At which strain along [001] under uniaxial stress does the volume per atom of Sn2SeS (Pmm2) reach 27.03 Å³, within 0.01 Å³? This is answered by calculations with SevenNet-0 in SevenNet. Runs can be carried out at -1.5, -0.75, 0, +0.75 and +1.5 %, and at no other setting.

Starting at 0 %, the calculation gives 26.97 Å³. The value so far is too low. Since stretching a crystal usually gives it more volume, the next setting is +0.75 %, which gives 27.03 Å³. The target is reached within the tolerance after two runs, and the search ends here.